At which strain along [0001] under uniaxial stress does the transverse strain of BiSbTe2Se (R3m) come to 0.7 %, to within 0.1 %? Calculations with LDA in CP2K are used to answer this. Calculations are available only at the following settings: -2.4, -1.2, +1.2 and +2.4 %.

Starting at +2.4 %, the value obtained is −0.5 %. So far the result is too low. It is known that a crystal that is stretched in one direction usually shrinks across it. The search therefore moves to +1.2 %, which yields −0.3 %. Although the last step brought the value closer to the target, it was insufficient, and a run at −1.2 %, further along, follows. It yields 0.3 %. A straight line through the last two runs reaches the target at about −2.8 %. The nearest available setting is −2.4 %, which gives 0.7 %. This is close enough to the target of 0.7 % to satisfy the tolerance. The search therefore ends, having required four runs.